Using the biaxial strain in the (110) plane to reach a target density for CaTl2Si2 (P4mm)

Suppose we need the density of CaTl2Si2 (P4mm) to be 5.938 g/cm³, to within 0.008 g/cm³. At which biaxial strain in the (110) plane does that happen? Calculations with PBEsol in Quantum ESPRESSO can tell us. Before you choose, check which settings are available. The calculations exist only for -1, -0.5, 0, +0.5 and +1 %.

Starting at +1 %, the result is 5.815 g/cm³. So far the value is too low. Since stretching a crystal usually lowers its density, the next setting should lie on the side this points to, so we try +0.5 %. It gives 5.856 g/cm³. Using a straight line through the two latest results, the estimate is about -0.50 %. The closest setting we can use is -0.5 %, and it yields 5.937 g/cm³. Since this lies within the tolerance, no further runs are needed.

Below, each run from the steps above appears once, in the same order as in the text.

```
strain (%)  density (g/cm³)
1                     5.815
0.5                   5.856
-0.5                  5.937
```